This section follows a search for the share of Y replaced by Zr at which the density of states near the Fermi level of YB2 (P6/mmm) equals 0.16 states/eV per atom within 0.01 states/eV per atom, using PBE in Quantum ESPRESSO 7.5. Runs exist for 0, 25, 50, 75 and 100 % and for no other settings, so the question has to be answered on this grid.

A first calculation at 50 % yields 0.21 states/eV per atom. The result is too high, but from one point we cannot yet see the direction. A second run at 25 % gives 0.27 states/eV per atom. The linear estimate from the last two runs is about 71 %. The nearest available setting is 75 %, and there the value is 0.16 states/eV per atom. Since this lies within the tolerance, no further runs are needed. In total the search took three runs.